At what pressure does AlSb (zinc blende) reach a mean nearest-neighbour distance of 2.6584 Å, within 0.0020 Å? To find out, I run calculations with PBEsol in Quantum ESPRESSO 7.5. For reference, the settings that can be run are 0, 0.5, 1 and 2 GPa. Values in between cannot be computed directly.

At 0 GPa the result is 2.6653 Å. The value so far is too high. Since pressure usually brings the atoms closer together, the next run moves to 1 GPa, which gives 2.6496 Å. A linear estimate from the last two points puts the target near 0.44 GPa. I run at 0.5 GPa, the closest setting, and get 2.6573 Å. With this result inside the tolerance, the search is complete after three runs.